# Finding the biaxial strain in the (0001) plane at which ScInN2 (R3m) reaches a set band gap

We look for the biaxial strain in the (0001) plane that brings the band gap of ScInN2 (R3m) to 1.361 eV, within 0.004 eV, calculating each setting with LDA in CP2K 2026.2. We can only run the calculations at -1.6, -0.8, 0, +0.8 and +1.6 %.

At +1.6 %, the first result is 1.335 eV. The value from the first run, made at the extreme setting, is too low. With only one direction left, we take 0 % next. The result is 1.387 eV. A linear estimate based on the last two runs gives +0.80 %. Next is +0.8 %, the closest available setting, with a result of 1.364 eV. The result matches the target within the tolerance, so we stop here.